### Searching among crystals that contain niobium for a set value of density of states near the Fermi level

We look for a crystal among 12 crystals that contain niobium whose density of states near the Fermi level is 0.214 states/eV per atom, to within 0.040 states/eV per atom. Each candidate is calculated in turn, using PBEsol in Elk 10.4.9. The atomic positions and cell shapes were taken from a prior r2SCAN relaxation.

Each candidate's mean atomic mass is already known. The table below shows these values.

```
candidate           mean atomic mass (u)
Nb5Mo3 (P4/mmm)                     94.0
Nb2MoCN2 (P-6m2)                    53.6
TiNbGe4 (F222)                      71.9
Nb3Sn (Cu3Au type)                  99.4
TaNb3C2N2 (Pmm2)                    64.0
Nb3Pd (Cmmm)                        96.3
Nb2WCN2 (Pm)                        68.3
NbC (rock salt)                     52.5
Nb2CuRu (P4/mmm)                    87.6
NbRu (CsCl type)                    97.0
Nb2VN3 (R32)                        46.5
NbN (WC type)                       53.5
```

The choice of candidates follows a trend seen in earlier results for crystals that contain niobium. In these, a higher mean atomic mass usually comes with a higher density of states near the Fermi level. Candidate one is TiNbGe4. Its calculated density of states near the Fermi level is 0.343 states/eV per atom. Too high, so we move to a lower mean atomic mass. The candidate is Nb2WCN2, at 68.3 u. The calculation yields 0.192 states/eV per atom. This is the crystal that was looked for. No further candidates need to be checked.